The target is an effective electron mass of 0.767 mₑ for P3N5 (Imm2), with an accepted deviation of 0.010 mₑ. The required biaxial strain in the (001) plane is found from a series of PBEsol calculations in VASP 6.6.1. Runs are restricted to the settings -2.4, -1.2, 0, +1.2 and +2.4 %.

At 0 %, a value of 0.816 mₑ is obtained in the first run.

The value obtained so far lies above the target. To determine the direction in which to proceed, a run at −2.4 % is added, and 0.969 mₑ is obtained.

The last two runs are joined by a straight line, which meets the target at roughly +0.8 %. A run at +1.2 %, the nearest available setting, yields 0.772 mₑ.

The target is thereby met within the tolerance, so no further runs are made.